This section locates, by PBE calculations in the unnamed plane-wave code, the strain along [0001] under uniaxial stress for which the transverse strain of LaNiSnH2 (P6_3/mmc) equals 0.61 % within 0.06 %. Calculations are available only at -3, -1.5, +1.5 and +3 %.

The first run, at -1.5 %, gives 0.32 %. It is known that a crystal that is stretched in one direction usually shrinks across it. As the result was too low, the search moved to -3 % and obtained 0.64 %. The result meets the target of 0.61 % within the tolerance, ending the search after two runs.